The aim is to find the biaxial strain in the (110) plane that gives ReO3 (ReO3 type) a volume per atom of 13.691 Å³, within 0.010 Å³. This is worked out with a series of calculations using PET-OMat-S in UPET. Results can be obtained for 0, +0.5, +1 and +1.5 % and nothing in between.

The first run, at 0 %, gives 13.617 Å³. The value so far is too low. Since stretching a crystal usually gives it more volume, the next setting to try is +1 %, which gives 13.780 Å³. On a straight line through the last two points, the target sits at about +0.45 %. The closest setting available is +0.5 %, with a result of 13.698 Å³. That is close enough, and the search ends.